We look for the pressure that brings the elastic constant C44 of NaInSe2 (R-3m) to 34.44 GPa, to within 0.60 GPa, calculating with PBEsol in Quantum ESPRESSO. Calculations were possible only at 0, 1, 2 and 4 GPa.

At 0 GPa, the first calculation gives 22.59 GPa. With the first run at an extreme setting and its value too low, every remaining setting lies on one side of it. Of these, we take 1 GPa next, and it gives 25.78 GPa.

Going by a straight line through the last two runs, the target lies at about 3.7 GPa. So the next run is at 4 GPa, the nearest possible setting, which gives 34.67 GPa. Since the result now agrees with the target within the tolerance, no further runs are needed.